Finding a target formation energy among crystals that contain tin

Our goal is a formation energy of −0.27 eV/atom, within 0.05 eV/atom, among 12 crystals that contain tin. We run PET-OMat-S in UPET 0.3.1 on one candidate at a time. The table below lists the mean nearest-neighbour distance of each candidate, taken from earlier calculations.

```
candidate    structure  mean nearest-neighbour distance (Å)
Si5SnC2          P-42m                               2.1122
RbKSn2I6        P4/mmm                               3.3899
Fe3SiSn            R3m                               2.4764
MgSnS2            Pmmm                               2.6914
In3Pd3Sn2          R3m                               2.8151
CdAg2SnTe3S         Cc                               2.6500
SnC7              P3m1                               1.6456
Si5Sn             P3m1                               2.3991
GeSn2Pb             Pm                               2.7678
Zn2Sn2As3P          C2                               2.4793
Co3Sn2S2          R-3m                               2.3111
CuAuSn2          P-3m1                               2.7252
```

Among crystals that contain tin, a larger mean nearest-neighbour distance mostly goes with a lower formation energy, according to earlier results. That helps us decide which candidate to try.

The first candidate is CuAuSn2, and its formation energy comes out as −0.13 eV/atom. We are above the target. The next crystal, In3Pd3Sn2, has a larger mean nearest-neighbour distance (2.8151 Å) and gives −0.25 eV/atom. This is the crystal we were looking for, so the search stops here.